For GeSnSb4Te8 (single layer), I'm looking for the strain along the line at right angles to a shortest lattice vector under uniaxial stress that gives a mean nearest-neighbour distance of 2.987 Å ± 0.001 Å, using PBE in VASP 6.6.1. The runs are limited to the following settings: -1.6, -0.8, 0, +0.8 and +1.6 %.

Starting point +1.6 %, result 3.001 Å. The value so far is too high. Since stretching a crystal usually moves its atoms apart, the next run goes to +0.8 %, which gives 3.000 Å.

The value is closer but not there yet, so -0.8 % is next. It gives 2.993 Å. A straight line through the last two runs reaches the target at about -2.17 %. The nearest available setting is -1.6 %, which gives 2.987 Å. This one is inside the tolerance, and the search ends with four runs.